At which strain along [010] under uniaxial stress does the mean nearest-neighbour distance of Ta3SbO10 (Pm) reach 1.9520 Å, within 0.0007 Å? Calculations with PET-OMat-S+D3(BJ) in UPET answer this question. Only the following settings are available for the runs: 0, +0.75, +1.5 and +2.25 %.

The search begins at 0 %, which gives 1.9372 Å. So far the value is too low. Since stretching a crystal usually moves its atoms apart, the next setting lies on the side that corrects this, and +0.75 % gives 1.9439 Å. From a linear estimate through the last two runs, the target lies at about +1.66 %. The closest setting, +1.5 %, gives 1.9478 Å. According to a straight line through the last two runs, about +2.31 % should meet the target. The run at +2.25 %, the closest setting, gives 1.9515 Å. This lies within the tolerance, and the search ends here.